Goal: among 12 films that contain magnesium, find one with a band gap of 1.3 eV, within 0.1 eV. Band gap is calculated one candidate at a time with r2SCAN in the unnamed plane-wave code.

Earlier calculations supply mean nearest-neighbour distance for all candidates, listed below.

```
candidate         crystal structure    film  mean nearest-neighbour distance (Å)
MgSc2GeO6(010)               P2_1/c   8.0 Å                               1.9104
MgSiP2(110)                   I-42d   4.1 Å                               2.2241
Mg6Se5S(010)                   C2/m  17.2 Å                               2.6303
MgTe(001)                 rock salt  11.9 Å                               2.8739
MgZn2P2(11-20)                P-3m1   3.9 Å                               2.3862
Mg2AlAgS4(100)                I-42m  14.2 Å                               2.3106
MgZn4SeS4(11-20)                R3m   3.9 Å                               2.2639
Mg2SbN3(110)                 Cmc2_1  15.4 Å                               1.9901
MgCdSeS(11-20)                 P3m1  12.5 Å                               2.4729
ScAlMgO4(11-20)                 R3m   6.5 Å                               1.8824
MgCN2(11-20)               P6_3/mmc   8.1 Å                               1.4450
Mg2SnS3(010)                   Immm  13.7 Å                               2.6246
```

Among films that contain magnesium, earlier results link a larger mean nearest-neighbour distance to a smaller band gap in most cases. The search uses this to pick the next candidate.

1. First candidate: MgZn2P2(11-20). Band gap: 1.8 eV.
2. Result too high. Next candidate Mg2SnS3(010), mean nearest-neighbour distance 2.6246 Å, larger than before. Result 1.3 eV.

The result is close enough to 1.3 eV, so this crystal is the one. Search finished.